Using PBEsol in VASP 6.6.1, we search for the strain along [001] under uniaxial stress at which the minimum optical phonon frequency of SiO2 (rutile) equals 223.6 cm⁻¹ to within 0.5 cm⁻¹. Here the choice is limited: a run can be performed at 0, +1, +2 and +3 %, and at no other setting.

Starting at +3 %, we obtain 227.0 cm⁻¹.

The first run was made at one end of the range of settings, and its value came out too high. Only settings on one side of it are left to try, so we turn next to +2 %, which gives 223.6 cm⁻¹. This meets the target of 223.6 cm⁻¹ within the tolerance, which brings the search to an end.